The question here is at which biaxial strain in the (0001) plane the strain normal to the plane of AlGaSbAs (P3m1) reaches 0.9 %, within 0.1 %, and calculations with PBE+D3(BJ) in VASP 6.6.1 are used to answer it. At our disposal are runs at the settings -2, -1, +1 and +2 % and at no others, and it is within this set that the answer has to be found.

At +2 %, the starting point, the result is -0.8 %. It is known that a crystal that is stretched in a plane usually gets thinner across it. With the current value too low, this fixes the side on which the search must continue, and the run with +1 % returned -0.4 %. A linear estimate from the last two results places the target at about -2.2 %, so the next run is made at -2 %, the closest setting available, and gives 0.9 %. That is close enough to 0.9 %, so no further run is needed.